# Choosing pressure to set the mean nearest-neighbour distance of CsLuBr2Cl2 (R3m)

I search for the pressure that brings the mean nearest-neighbour distance of CsLuBr2Cl2 (R3m) to 2.859 Å ± 0.002 Å, calculating with r2SCAN in VASP 6.6.1. I can run calculations only at the following settings: 0, 0.5, 1, 1.5 and 2 GPa.

At 0 GPa, the result is 2.870 Å. My current result is too high, and pressure usually brings the atoms closer together. I therefore chose 0.5 GPa and obtained 2.859 Å. This meets the target within the tolerance, which ends the search after two runs.